We search 11 germanium-doped crystals for one with a maximum gap near the Fermi level of 2.112 eV (to within 0.100 eV), calculating candidates one by one with PBEsol in the unnamed code. From earlier calculations, the candidates have the following values of change in volume per atom.

| candidate | crystal structure | defect | change in volume (%) |
|---|---|---|---|
| AlSb | zinc blende | Ge-doped, cell of 54 atoms | 0.29 |
| AlCuS2 | I-42d | Ge-doped, cell of 32 atoms | 1.21 |
| Sc2AlGaN4 | I-4 | Ge-doped, cell of 32 atoms | 0.31 |
| Al2O3 | C2/m | Ge-doped, cell of 60 atoms | 1.06 |
| AlGaInSb3 | Cm | Ge-doped, cell of 36 atoms | -1.21 |
| SiO2 | C2/c | Ge-doped, cell of 24 atoms | 2.03 |
| ZnSiP2 | I-42d | Ge-doped, cell of 32 atoms | 0.64 |
| B | R-3m | Ge-doped, cell of 48 atoms | 3.09 |
| Ga2AsP | Cm | Ge-doped, +2% biaxial strain in the (010) plane, cell of 32 atoms | 0.41 |
| KInP2S7 | C2 | Ge-doped, cell of 33 atoms | 0.79 |
| Ga7InP8 | I-4m2 | Ge-doped, cell of 32 atoms | 0.77 |

Among germanium-doped crystals, a larger change in volume per atom has mostly gone with a larger maximum gap near the Fermi level in earlier results. We use this to pick candidates.

The first result, for Ge-doped AlSb, is 0.275 eV. Since the value falls short, we try Ge-doped SiO2, whose change in volume per atom is larger at 2.03 %. It gives 4.971 eV. Fitting a straight line to the last two results gives a change in volume per atom near 0.97 %. Running Ge-doped Al2O3, at 1.06 %, yields 2.982 eV. The last two results point, on a straight line, to a change in volume per atom of about 0.64 %. The nearest remaining crystal is Ge-doped ZnSiP2, with 0.64 %, giving 1.159 eV. A linear estimate from the last two points suggests a change in volume per atom near 0.86 %. Of those left, Ge-doped KInP2S7, at 0.79 %, comes closest and yields 1.868 eV. We stop the search after five runs. Our results indicate a change in volume per atom in the range from 0.79 % to 1.06 % for the wanted crystal, aiming at 2.112 eV. None of the candidates not yet tried falls within this window. Ge-doped KInP2S7's result, 1.868 eV, came closest.